### A screen of single layers for a chosen ionisation energy

We screened 12 single layers for an ionisation energy of 7.32 eV, within 0.10 eV, by calculating one candidate at a time with HSE06 in VASP. The geometries were taken from an earlier relaxation with PBE+D3(BJ).

For each candidate, the band gap had been obtained in earlier calculations. These values are shown below.

| candidate | band gap (eV) |
|---|---|
| ZnPTe3 | 1.2 |
| GaInSeS | 2.3 |
| V2O5 | 3.6 |
| MgZnCl4 | 6.1 |
| PtS2 | 2.7 |
| As | 2.2 |
| NaBH4O4 | 6.2 |
| SbBr3 | 3.2 |
| PtSnS4 | 2.1 |
| Pt3SnS8 | 2.3 |
| MgBr2 | 6.1 |
| WMo2S6 | 2.2 |

Previous results on single layers showed the band gap and the ionisation energy mostly rising together, those with a larger band gap having a higher ionisation energy. This guided the search.

For MgBr2, calculated first, the ionisation energy came out as 8.18 eV.

This result was too high, so a crystal with a smaller band gap was taken next: V2O5, with 3.6 eV, gave 9.84 eV.

With V2O5, the result moved in the wrong direction, which indicated that the band gap was not all that counted. Further candidates were calculated. To lower the result, we selected ZnPTe3, whose band gap of 1.2 eV was smaller, and obtained 5.29 eV.

The value lay below the target, and the search moved to a larger band gap. The candidate SbBr3, with a band gap of 3.2 eV, gave 7.24 eV.

This value fell within the tolerance, so the crystal was accepted and the search was concluded.